To find a crystal with an estimated Vickers hardness of 17.4 GPa, within 0.5 GPa, among 9 crystals that contain germanium, the candidates are calculated successively with GFN1-xTB in tblite.

The candidates, together with their bulk moduli from earlier calculations, are listed below.

```
candidate           bulk modulus (GPa)
SiGe3Sn2 (Cm)                       67
Si3Ge5Sn4 (Cm)                      68
Si3Ge4Sn (P-43m)                    75
Si4GeSn (I-4m2)                     79
GeC (zinc blende)                  159
Si3GeSnC5 (C222_1)                 190
Si5Ge6Sn (C2)                       76
Si3Ge2Sn (Cm)                       75
Si2GeSn (P31m)                      77
```

Among crystals that contain germanium, a higher bulk modulus has in earlier results mostly gone together with a higher estimated Vickers hardness. The search draws on this tendency.

For SiGe3Sn2, the first candidate, the calculation yields 3.8 GPa. This result is too low, so a crystal with a higher bulk modulus is taken next: Si3GeSnC5, with a bulk modulus of 190 GPa. It gives 17.4 GPa. This crystal is therefore the one sought, and the search ends.